## Tuning the density of LaYV2O8 (I-4) through the biaxial strain in the (100) plane

The aim of this part of the work was to locate the biaxial strain in the (100) plane for which the density of LaYV2O8 (I-4) equals 5.26 g/cm³ within a tolerance of 0.01 g/cm³. The calculations were carried out with PBEsol in the unnamed plane-wave code. Since runs are possible only at -3, -2, -1 and 0 %, the answer is restricted to these values.

At 0 %, the initial run gives 5.11 g/cm³. It is known that stretching a crystal usually lowers its density. As the current result was too low, this pointed to −1 % as the next setting, and the run there gave 5.16 g/cm³.

Drawing a straight line through the last two points suggests that the target is reached at roughly −3.0 %. At the nearest available setting, −3 %, the calculation yields 5.26 g/cm³. This is close enough to the target of 5.26 g/cm³ to fall within the tolerance, which ended the search.

A complete record of the runs discussed above is given in the table that follows, in the order of their execution.

| strain (%) | density (g/cm³) |
|---|---|
| 0 | 5.11 |
| −1 | 5.16 |
| −3 | 5.26 |